At what share of Cu replaced by Pd does the lattice parameter b of Cu4Ag3Pt (Pmm2) reach 3.9114 Å, within 0.0008 Å? Calculations with EAM in LAMMPS answer this. The available settings are 0, 6.25, 12.5 and 25 %. No others can be computed.

We start at 0 % and get 3.9191 Å. The result is too high, and the first run sat at the edge of the range. So only one direction is left. Running 6.25 % gives 3.9115 Å. This meets the target, 3.9114 Å, within the tolerance. The search took two runs.